Using vdW-DF2 in SIESTA, we went through 9 crystals of four elements one candidate at a time, looking for one with a band gap of 4.12 eV, within 0.10 eV. The crystal structures had been relaxed with PBEsol before these calculations.

We start from the mean atomic mass, known in advance for all candidates:

```
candidate          mean atomic mass (u)
Fe3CoNiPt (Pm)                       80
ScGaSi2O7 (C2)                       26
Al2GaBAs4 (P3m1)                     54
ScAlIn2O6 (R3)                       40
TiNi4SiO8 (F-43m)                    31
MnIn2AgS4 (I-42m)                    65
V2AlGaO6 (R3)                        29
Fe3NiCuPt (Pm)                       81
ZrSiGe2O8 (C2/m)                     33
```

We are guided by earlier results for crystals of four elements, in which a higher mean atomic mass mostly came with a smaller band gap.

1. The first candidate is ScAlIn2O6, with a band gap of 3.02 eV.
2. The result falls short of the target, which points to a lower mean atomic mass. We therefore take ScGaSi2O7 (26 u) and obtain 4.11 eV.

The result falls within the tolerance, so this is the crystal the search was after.